The goal is to find, among 13 crystals of space group Cmmm, a crystal with a formation energy of -0.6207 eV/atom. A deviation of 0.0400 eV/atom is accepted. The formation energy of each candidate is computed separately with PET-OMAD-S in UPET 0.3.1.

The table below gives the mean nearest-neighbour distance of each candidate, taken from earlier calculations.

| candidate | mean nearest-neighbour distance (Å) |
|---|---|
| NbWSi4 | 2.6408 |
| Mg2Cd2SeS3 | 2.6665 |
| TaWAs4 | 2.7143 |
| AuPd3 | 2.7752 |
| ZrTa | 2.8913 |
| Pt6Si2Ge | 2.4651 |
| VWSi4 | 2.5595 |
| TaWSi4 | 2.6414 |
| Li3BiSe4 | 2.7318 |
| TiW3 | 2.7240 |
| ScInN2 | 2.2374 |
| MgGa2As2 | 2.6473 |
| NbAl6W | 2.6689 |

For crystals of space group Cmmm, earlier results link the mean nearest-neighbour distance and the formation energy. Where the mean nearest-neighbour distance is larger, the formation energy is mostly higher. This guides the selection. First, NbWSi4 is calculated. The result is -0.5044 eV/atom. The result exceeds the target. So we choose VWSi4, whose mean nearest-neighbour distance is smaller at 2.5595 Å. Its result is -0.4969 eV/atom. VWSi4 does not follow the rule of thumb. Its result lies further from the target, so other factors besides mean nearest-neighbour distance matter. Since the value was too high, the next candidate needed a smaller mean nearest-neighbour distance. We took Pt6Si2Ge (2.4651 Å), which gave -0.6289 eV/atom. This matches the target of -0.6207 eV/atom within the tolerance. It is the crystal that was sought.